**Tuning the band gap of Si2GeO6 (C222) by biaxial strain in the (100) plane**

Calculations with HSE06@PBE in GPAW are used to find the biaxial strain in the (100) plane that gives Si2GeO6 (C222) a band gap of 6.42 eV, with a tolerance of 0.01 eV. Before the calculations, the structures were relaxed using PBEsol. Runs are available at -2, -1, 0, +1 and +2 % and at no intermediate or further settings.

At 0 %, the first calculation gives 6.36 eV. This is too low. Since one run does not show which direction to go, a second run is made at -2 %. It gives 6.45 eV.

A linear estimate based on the last two runs gives -1.3 %. This is rounded to the nearest available setting, -1 %, which gives 6.42 eV. Since this is close enough to 6.42 eV, the search is complete.

All runs described above are summarised in the following table in chronological order.

| strain (%) | band gap (eV) |
|---|---|
| 0 | 6.36 |
| -2 | 6.45 |
| -1 | 6.42 |